Which of 12 crystals that contain ruthenium has a Fermi velocity of 4.000 ×10⁵ m/s, to within 0.100 ×10⁵ m/s? Candidates are calculated one after another with LDA in the unnamed plane-wave code. For each candidate, the mean nearest-neighbour distance is available from earlier work and appears in the table below.

| candidate | structure | mean nearest-neighbour distance (Å) |
|---|---|---|
| Ru2W | P-3m1 | 2.5756 |
| ZrRuSiN | R3m | 2.2124 |
| Ru2SN | Pmm2 | 2.1856 |
| AlRu2Mo | Heusler | 2.6050 |
| TiTaRu2 | P2/m | 2.6021 |
| Ru2AsTe | Pmm2 | 2.4934 |
| Mn2CoRu | Pmmm | 2.4299 |
| NiRu | P4/mmm | 2.5432 |
| AlRu | CsCl type | 2.5575 |
| Ru2AsO | Pmm2 | 2.2826 |
| Ru2SbS | Pmm2 | 2.4200 |
| Ru2AsSe | Pmm2 | 2.4504 |

For crystals that contain ruthenium, previous results show a tendency for the Fermi velocity to be higher where the mean nearest-neighbour distance is larger. This is used to guide the search.

The initial calculation, for Ru2AsTe, returns 3.683 ×10⁵ m/s.

With the value too low, NiRu is chosen next for its larger mean nearest-neighbour distance of 2.5432 Å. The calculation returns 4.004 ×10⁵ m/s.

This is close enough to the target of 4.000 ×10⁵ m/s, and the search concludes with this crystal after two runs.